The question here was which of the 15 crystals of space group Amm2 reaches a Debye temperature of 613.4 K to within 20.0 K. I used r2SCAN in VASP and calculated the candidates one after the other.

From earlier calculations, I already knew the mean nearest-neighbour distance of each candidate. These values are listed here:

```
candidate  mean nearest-neighbour distance (Å)
Si7Ge                                     2.36
Al3GaSb4                                  2.67
Si5Sn3                                    2.47
In4As3P                                   2.60
Cd4SeS3                                   2.56
GaIn3Sb4                                  2.75
Al4As3P                                   2.42
B4SbP3                                    1.99
Cd4Te3Se                                  2.75
HfPN3                                     1.72
AlB3N4                                    1.60
B4BiP3                                    2.00
TiPN3                                     1.69
Si5GeSn2                                  2.42
Ga4As3P                                   2.41
```

For crystals of space group Amm2, earlier results suggest that the Debye temperature is mostly lower when the mean nearest-neighbour distance is larger. I used this rule to pick candidates.

The search started with GaIn3Sb4, whose Debye temperature turned out to be 212.6 K.

The value was too low. I therefore picked Si7Ge, with a smaller mean nearest-neighbour distance of 2.36 Å, and got 600.0 K.

I took this crystal as the answer, having made two runs.